Search among point defects in crystals that contain zirconium for a given change in volume per atom

The aim was to find which of 9 point defects in crystals that contain zirconium had a change in volume per atom of 1.141 %, within 0.100 %. The change in volume per atom was calculated with PBE+D3(BJ) in VASP, one candidate at a time.

Earlier calculations had already given the distance to the site's neighbours of every candidate. These values were as follows.

```
candidate   crystal structure                                                                defect  mean distance to neighbours (Å)
ZrHf2Se3S3               P3m1                                             V-doped, cell of 36 atoms                           2.4910
ZrSn2Se5S                P3m1                                            Al-doped, cell of 36 atoms                           2.5910
ZrTe2               CdI2 type  I-doped, −0.75% biaxial strain in the (0001) plane, cell of 27 atoms                           2.9431
ZrHf2Se4S2                 Cm                                             N-doped, cell of 27 atoms                           2.0484
ZrTiTe3Se                  Pm                                                              16.7% Sb                           2.8881
Zr2HfSeS5                P3m1                                            Br-doped, cell of 36 atoms                           2.7794
ZrHfSe4                 P-3m1                                             I-doped, cell of 36 atoms                           2.9755
ZrHfTe3Se                P3m1                                            Br-doped, cell of 36 atoms                           2.7946
ZrHf2SeS5                P3m1                                             I-doped, cell of 36 atoms                           2.9169
```

In earlier results for point defects in crystals that contain zirconium, those with a larger distance to the site's neighbours had mostly shown a larger change in volume per atom. The candidates were selected on this basis. The first candidate was Br-doped Zr2HfSeS5, with a change in volume per atom of -0.049 %. A result that low called for a larger distance to the site's neighbours. The next candidate, I-doped ZrTe2, with a distance to the site's neighbours of 2.9431 Å, gave 0.628 %. The value lay below the target. I-doped ZrHfSe4, with a larger distance to the site's neighbours of 2.9755 Å, was calculated next and gave 1.075 %. This crystal met the tolerance, and the search stopped after three runs.